### Solution: choosing among crystals of space group I4/mmm by Young's modulus

We look among 15 crystals of space group I4/mmm for one with a Young's modulus of 160.41 GPa, within 10.00 GPa. Each candidate is calculated separately with PET-OMAD-S in UPET 0.3.1. Before starting, it helps to collect what earlier calculations tell us about the mean nearest-neighbour distance of each candidate:

```
candidate   mean nearest-neighbour distance (Å)
SnPb2SeS2                                2.9242
ZrCd3                                    3.0045
Sn4PbS5                                  2.8470
MoGe2                                    2.6657
Ba3Mo2O7                                 2.1936
In2CuSn2                                 2.9929
HfTi2CN2                                 2.1070
Ta2NbC3                                  2.2032
LaNi2P2                                  2.4378
AgTe2Se                                  2.8775
Zn3Te2Se                                 2.6668
Sn2Pb2Se3S                               2.9590
Sn2Pb2SeS3                               2.9127
Zr2TiN3                                  2.1718
Mg4Te2SeS                                2.6586
```

In earlier work on crystals of space group I4/mmm, crystals with a larger mean nearest-neighbour distance mostly had a lower Young's modulus. We rely on this trend, within crystals of space group I4/mmm, to pick the next candidate.

Our first candidate, HfTi2CN2, gives 412.25 GPa. That is too high, so the next candidate has a larger mean nearest-neighbour distance: Zn3Te2Se, with 2.6668 Å. It gives 73.64 GPa. The linear estimate through the last two points is a mean nearest-neighbour distance of about 2.5233 Å. We calculate LaNi2P2, whose mean nearest-neighbour distance of 2.4378 Å is closest, and get 170.32 GPa. That makes it the crystal we set out to find.